The target is a lattice parameter b of 3.94 Å (within 0.01 Å) for In2AsP (Pm). Calculations with PET-OMAD-S in UPET locate the required share of In replaced by Al. We considered exclusively the values 0, 16.7, 50, 83.3 and 100 %.

Starting from 0 %, the result is 4.23 Å. Starting from the outermost setting produced a result that was too high. This leaves one side of the range, and 50 % is tried next, giving 4.07 Å. The linear estimate from the last two runs is about 91 %. At 83.3 %, nearest to it, the result is 3.99 Å. Moving further in the same direction, we run at 100 % and obtain 3.94 Å. Agreement with the target of 3.94 Å is within the tolerance, which concludes the search after four runs.